The target is a Drude plasma energy of 3.714 eV for TiB2 (P6/mmm), to within 0.020 eV. Runs with PBEsol in the unnamed code at different values of the strain along [1-100] under uniaxial stress are used to locate it. We were able to run the calculations at -2.4, -1.2, 0, +1.2 and +2.4 %, and at no other settings.

A first calculation at 0 % gives a value of 3.580 eV. Because the value lies below the target and the direction is not yet known, we add a run at -1.2 %. It yields 3.667 eV. Based on a linear estimate through the last two runs, the target should lie at about -1.8 %. At -2.4 %, the nearest available setting, the result is 3.715 eV. The search is therefore complete after three runs.